The search described below seeks the pressure at which InBSb2 (R3m) has a mean nearest-neighbour distance of 2.411 Å, within 0.002 Å, with every run done with r2SCAN in VASP. Runs are available at 0, 1.5, 3 and 4.5 GPa and at no other settings, which means the setting in question can only be one of these.

The first run, at 0 GPa, gives 2.441 Å. It is known that pressure usually brings the atoms closer together. With the current value too high, this pointed the search toward 1.5 GPa, and the run there gave 2.425 Å. Drawing a straight line through the two most recent points puts the target at roughly 2.8 GPa, and the run at 3 GPa, the nearest available setting, yields 2.410 Å. Since the value is within the tolerance, the search ends at this run, having used three runs in total.